# A search among crystals that contain carbon for a given mean nearest-neighbour distance

The goal is a mean nearest-neighbour distance of 1.88 Å, within 0.01 Å, among 12 crystals that contain carbon. The candidates are calculated one by one with SOGGA in VASP. We already have the mean atomic mass for all candidates, and it is listed here.

```
candidate          mean atomic mass (u)
TaMoC2 (P-6)                       75.2
Nb2CN (Imm2)                       53.0
ZrTa3C4 (Pmmm)                     85.3
Nb6AlSnC2 (Fm-3m)                  72.7
TiNbCN (P4mm)                      41.7
TiTa3C4 (Pmmm)                     79.8
SiC (R3m)                          20.0
ZrV2CN2 (Imm2)                     38.9
TiVCN (P4mm)                       31.2
HfTiCN (P4mm)                      63.1
Ti6AlSnC2 (Fm-3m)                  45.7
ZrNb2CN2 (Imm2)                    52.8
```

Among crystals that contain carbon, a higher mean atomic mass has mostly gone together with a larger mean nearest-neighbour distance in earlier results. We use this to choose the next candidate.

The first candidate is Nb6AlSnC2, and its mean nearest-neighbour distance comes out as 2.32 Å.

The target lies below this value. The next crystal should have a lower mean atomic mass, and SiC, at 20.0 u, is chosen. Its result is 1.88 Å.

This crystal therefore fulfils the search, which ends after two runs.